Which of 17 crystals that contain chromium has a shear modulus of 243 GPa, within 8 GPa? The shear modulus was calculated with PET-OMat-S in UPET, one candidate at a time.

The table lists the volume per atom of the candidates, as obtained in earlier calculations.

```
candidate,volume per atom (Å³)
Nb2CrWN2 (P4mm),12.05
Mg2CrB6 (P6/mmm),8.95
TaNbCr2N2 (P4mm),11.29
ZrCr2MoN4 (P3m1),9.95
Ta2CrMoN4 (P3m1),12.16
Zr2Hf3CrN6 (P2/m),11.38
CrCoSb4 (Fdd2),21.60
ZrMnCrOs (I-4m2),14.83
CrFe3Si4 (R3),11.34
VCrN2 (P6_3/mmc),8.40
MgCr4Ga (P4/nmm),13.54
HfCr2AlN4 (P2/m),9.53
CrCd2Pt2Ru (R3m),19.68
VCr4N5 (R-3m),8.79
CrFeTe2 (Imm2),20.97
Cs2CrAgCl6 (P-3m1),31.30
CrW3Mo2N6 (R3),9.84
```

Earlier results for crystals that contain chromium show that those with a larger volume per atom mostly have a lower shear modulus. This guides the choice of the next candidate.

First in line is MgCr4Ga. Its shear modulus is 65 GPa.

Below the target, so the search turns to a smaller volume per atom. For VCrN2, with a volume per atom of 8.40 Å³, the result is 244 GPa.

This crystal meets the target of 243 GPa and is the one we wanted. The search took two runs.